A worked search: change in volume per atom across indium-doped crystals that contain germanium

Our question: which of 15 indium-doped crystals that contain germanium has a change in volume per atom of 2.118 %, within 0.100 %? We calculate the change in volume per atom for one candidate at a time, with PBEsol in VASP.

The table below lists the distance to the site's neighbours for each candidate. These values come from earlier calculations.

```
candidate   crystal structure                      defect  mean distance to neighbours (Å)
Si6GeC5                  Pmm2  In-doped, cell of 48 atoms                             2.16
Sc2AgGeN4               P-6m2  In-doped, cell of 32 atoms                             2.23
Si3Ge3N8                 Imm2  In-doped, cell of 28 atoms                             2.14
Si2GeSn                  Pmm2  In-doped, cell of 32 atoms                             2.59
Ru4Si3Ge                   R3  In-doped, cell of 32 atoms                             2.78
Si15Ge                   Amm2  In-doped, cell of 32 atoms                             2.53
SiGeSn                     Cm  In-doped, cell of 24 atoms                             2.61
Hf2Ge                  I4/mcm  In-doped, cell of 24 atoms                             2.83
Ge2Sb2Te5                  Cm  In-doped, cell of 36 atoms                             3.04
GeFe2O4                spinel  In-doped, cell of 28 atoms                             2.04
Hf6Ni16Ge7              Fm-3m  In-doped, cell of 29 atoms                             2.47
Cu2GeO4              I4_1/amd  In-doped, cell of 28 atoms                             2.07
HfGe5N8                   I-4  In-doped, cell of 28 atoms                             2.13
Si3GeO8                  Pmmm  In-doped, cell of 48 atoms                             2.05
Si9Ge                      Cm  In-doped, cell of 30 atoms                             2.54
```

Here a rule from indium-doped crystals that contain germanium helps. As the distance to the site's neighbours goes up, the change in volume per atom mostly goes down in these crystals. We choose accordingly.

The first candidate is In-doped Si2GeSn. Its change in volume per atom comes out at 1.705 %. With the result below the target, the search moved to In-doped Hf6Ni16Ge7, whose distance to the site's neighbours is smaller at 2.47 Å, and obtained 2.058 %. That is our crystal. In total we made two runs.